Out of 9 crystals of three elements, we look for one with an effective hole mass of 1.923 mₑ, within 0.060 mₑ, and compute the effective hole mass one candidate at a time with PBEsol in GPAW. Before these calculations, we relax the crystal structures with a different method, r2SCAN. From earlier calculations we already have the minimum direct gap of each candidate, and we put them in a table.

```
candidate         structure  minimum direct gap (eV)
Mg3Te2Se               C222                     1.07
CsPbBr3                Pnma                     2.86
KPbBr3                 Pnma                     3.22
Ca3SeS2               P-6m2                     2.53
NaPbI3     cubic perovskite                     1.32
RbPbBr3                Pnma                     2.78
HfSiC2               P6_3mc                     1.10
TlPbI3     cubic perovskite                     1.27
K2Sn2Se5               C2/c                     1.11
```

If we look at earlier results for crystals of three elements, a larger minimum direct gap mostly comes with a larger effective hole mass. We choose the next candidate with that in mind.

We try HfSiC2 first and find 0.404 mₑ.

Since we're below the target, we try KPbBr3, with its larger minimum direct gap of 3.22 eV. It gives 1.939 mₑ.

That is the one we want, so we stop the search after two runs.